Search for the biaxial strain in the (0001) plane that yields a target Fermi velocity in V2CO (R-3m)

This search addresses the biaxial strain in the (0001) plane at which V2CO (R-3m) attains a Fermi velocity of 4.085 ×10⁵ m/s (tolerance 0.030 ×10⁵ m/s), using CP2K at the PBE level. The search was confined to the discrete settings -1, 0, +1 and +2 %.

The search is started at 0 %, where 3.995 ×10⁵ m/s is obtained. Being too low, this value is followed by a second run at +1 %, which is needed to determine the direction of change and gives 3.818 ×10⁵ m/s. As the value moved away from the target, the search is turned around, and the next run at -1 % yields 4.105 ×10⁵ m/s. The result falls within the tolerance, and the search was terminated at this point.